At which pressure does the lattice parameter c of Ba2NbBiO6 (P4/mmm) reach 8.44 Å, within 0.01 Å? Calculations with PET-OMAD-S in UPET answer this. Only the settings 0, 2, 4 and 6 GPa are available for the runs, so the answer has to be one of these.

A first run is made at 0 GPa, and it gives 8.54 Å. The value so far is too high. Since pressure usually shortens the lattice parameters, the next setting to try is 2 GPa, which gives 8.50 Å. The last step went the right way but not far enough, so the next run is at 6 GPa, further on. It gives 8.41 Å. A linear estimate based on the last two runs gives about 4.7 GPa. Running at the nearest setting, 4 GPa, yields 8.45 Å. No more runs are needed, since this result is within the tolerance of the target.